### Searching crystals of space group Cmcm for a target Debye temperature

One candidate at a time, calculations with PBEsol in the unnamed plane-wave code determine the Debye temperature until one of 12 crystals of space group Cmcm gives 206.36 K within 20.00 K. Earlier calculations provide the volume per atom of every candidate. The table shows these values.

| candidate | volume per atom (Å³) |
|---|---|
| Ba2SrO3 | 18.747 |
| ScZnAu | 17.556 |
| SrBiIO2 | 22.484 |
| Ti2AlO5 | 10.715 |
| NiMoO4 | 12.252 |
| TiNb2N3 | 10.077 |
| Hf3AlC | 16.974 |
| Zr3Te2Se | 21.925 |
| ThPt | 23.891 |
| YBiSeO2 | 17.589 |
| SrBiClO2 | 19.544 |
| RbPbI3 | 42.483 |

The search relies on a trend from earlier results for crystals of space group Cmcm: where the volume per atom is larger, the Debye temperature is mostly lower. Starting with ScZnAu, the search obtains 262.03 K. The result exceeds the target. The search moves to a larger volume per atom and takes SrBiClO2 (19.544 Å³), which gives 202.45 K. This crystal meets the target of 206.36 K, so no further candidate follows.